## Matching a set volume per atom within a group of crystals that contain phosphorus

Calculations with PBEsol in SIESTA search 14 crystals that contain phosphorus for a volume per atom of 12.287 Å³, within 0.700 Å³. One candidate is calculated at a time. For all candidates, the mean atomic mass is known in advance. The values are as follows.

```
candidate,structure,mean atomic mass (u)
AlGaB3P3N2,Cm,25.01
Al2B2PN3,Pm,18.57
Y2SbP,P4/mmm,82.64
LiFeP,P4/nmm,31.25
Ba2PCl,R-3m,85.27
B5As4P,R3m,38.47
In5As3P2,R3m,86.08
Ga6P5N,C222,48.93
Ga4SbAs2P,P-42m,72.68
AlB2P3,Imm2,23.59
BPO4,I-4,17.63
Al2PN,P-4m2,24.74
NbP,WC type,61.94
Mg3P2,Pn-3m,26.97
```

The search was guided by earlier results for crystals that contain phosphorus. In these, the volume per atom is mostly larger where the mean atomic mass is higher.

1. First, Ga4SbAs2P is tried. It gives a volume per atom of 23.936 Å³.
2. The result is above the target. So the next candidate has a lower mean atomic mass: LiFeP, at 31.25 u. It gives 13.026 Å³.
3. A linear estimate from the last two results gives a mean atomic mass of about 28.44 u. The closest remaining crystal is Mg3P2, at 26.97 u. Its result is 22.080 Å³.
4. Contrary to the rule of thumb, Mg3P2 gives a result further from the target. The mean atomic mass does not account for everything. The search continues. To bring the result down, BPO4 was taken next, as its mean atomic mass of 17.63 u is lower. It gave 10.191 Å³.
5. A straight line through the two latest results points to a mean atomic mass near 19.28 u. Al2B2PN3 has a mean atomic mass of 18.57 u, the closest among those left. The result is 9.662 Å³.
6. The result for Al2B2PN3 moved away from the target. This goes against the rule of thumb. The mean atomic mass is not all that counts. The search continues. Since the result is below the target, I picked a crystal with a higher mean atomic mass: AlGaB3P3N2, at 25.01 u. It gives 12.101 Å³.

This crystal is therefore the one sought.